Finding the biaxial strain in the (10-10) plane that gives In4As3N (R3m) the wanted in-plane stress

The question for this entry: at which biaxial strain in the (10-10) plane does the in-plane stress of In4As3N (R3m) reach 1.209 GPa, within 0.300 GPa? We answer it with LDA calculations in the unnamed plane-wave code. Calculations can be done at -2.4, -1.2, +1.2 and +2.4 %, and at no other setting.

We start at −1.2 % and get −1.328 GPa. The current result is too low. It helps to recall that more stretching needs more tensile stress. Following that, we moved to +1.2 %, with a result of 1.316 GPa. That meets the target of 1.209 GPa within the tolerance, so no further runs are needed. Interpolation between our runs puts the exact value of 1.209 GPa at roughly +1.10 %.